# CuSn3 (C2/m): adjusting pressure to reach a chosen lattice parameter b

This section searches for the pressure that brings the lattice parameter b of CuSn3 (C2/m) to 3.150 Å, within 0.005 Å. All runs use LDA in SIESTA. For this question, the available settings are 0, 2, 4 and 6 GPa, and we cannot compute any values in between.

The first run, at 0 GPa, gives 3.230 Å. The current value is too high, and pressure usually shortens the lattice parameters. The next setting is therefore 4 GPa. It returns 3.164 Å. We keep the direction of the last step and go further, to 6 GPa, where we get 3.137 Å. Settings 4 GPa and 6 GPa sit next to each other, and their results enclose 3.150 Å. Neither one is close enough, so the search ends without a match. The nearest result comes from 6 GPa (3.137 Å). Interpolating linearly between them gives about 5.0 GPa.